**Log: mean nearest-neighbour distance of ZrHfTiN3 (Imm2) as a function of strain along [100] under uniaxial stress**

Target for ZrHfTiN3 (Imm2): a mean nearest-neighbour distance of 2.2110 Å, within 0.0010 Å. I change the strain along [100] under uniaxial stress and calculate each setting with r2SCAN in the unnamed code. My runs have to be done at one of -1.6, -0.8, 0, +0.8 and +1.6 %.

Starting at 0 %, I get 2.2049 Å.

The current value is too low, and stretching a crystal usually moves its atoms apart. That points me to +0.8 %, which came out at 2.2107 Å.

Close enough to 2.2110 Å. Search done.